The aim is to find the share of Bi replaced by As at which the mean nearest-neighbour distance of Bi4Te3 (C2/m) reaches 2.759 Å, to within 0.020 Å. This is answered with SG4 calculations in VASP. Only the settings 0, 37.5, 62.5, 75 and 100 % are available for these runs.

The first run, at 0 %, gives 3.086 Å.

The first run was made at one end of the range of settings, and its value came out too high. Only settings on one side of it therefore remain, so 62.5 % was run next, giving 2.831 Å.

The last two points, joined by a straight line, meet the target at around 80 %. Taking the nearest available setting, 75 %, the result is 2.830 Å.

Continuing in the same direction, since the last step did not go far enough, a run at 100 % gives 2.762 Å.

This falls within tolerance, so the search is complete after four runs.

A summary of the runs, in the order in which they were undertaken, is given in the following table.

\begin{tabular}{lr}
\hline
share replaced (\%) & mean nearest-neighbour distance (Å) \\
\hline
0 & 3.086 \\
62.5 & 2.831 \\
75 & 2.830 \\
100 & 2.762 \\
\hline
\end{tabular}